The task is to find the pressure at which LuYGaN3 (Imm2) has a band gap of 1.150 eV, within 0.005 eV, using PBE in VASP. The choice is limited to 0, 3, 6, 9 and 12 GPa, since runs are possible only there.

The search starts at 0 GPa, which gives 1.180 eV. At the first setting, which lies at one end of those available, the value is too high. It follows that the next candidate is 6 GPa. This run gives 1.129 eV. By a straight line through the last two points the target lies at about 3.5 GPa. The run at 3 GPa, nearest to it, gives 1.148 eV. This is within the tolerance, so the search ends after three runs.